For SrTe (rock salt), find the share of Sr replaced by Pb at which the lattice parameter a comes to 6.5744 Å within 0.0090 Å. Each run is a calculation with PBEsol in Quantum ESPRESSO 7.5. Only the following settings are available: 0, 25, 50, 75 and 100 %.

The first run, at 0 %, gives 6.6065 Å. At the outermost setting the value was already too high. The remaining settings therefore all lie on one side, and 25 % comes next, giving 6.5738 Å. Since this lies within the tolerance of the target value, no further runs are needed.